We searched for the biaxial strain in the (0001) plane that gave Si5Ge2C3 (R3m) a volume per atom of 13.677 Å³, within 0.020 Å³. The calculations used PET-MAD-S 1.6 in UPET. The answer had to come from runs at -1, -0.5, 0, +0.5 and +1 %. Those were the only settings allowed.

The search began at 0 %, which gave 13.859 Å³. So far the result was too high. It is known that stretching a crystal usually gives it more volume. That pointed to -0.5 % as the next setting. The run gave 13.768 Å³.

A straight line through the last two runs reached the target at about -1.00 %. The nearest available setting was -1 %. It gave 13.674 Å³. This was within the tolerance. The search stopped.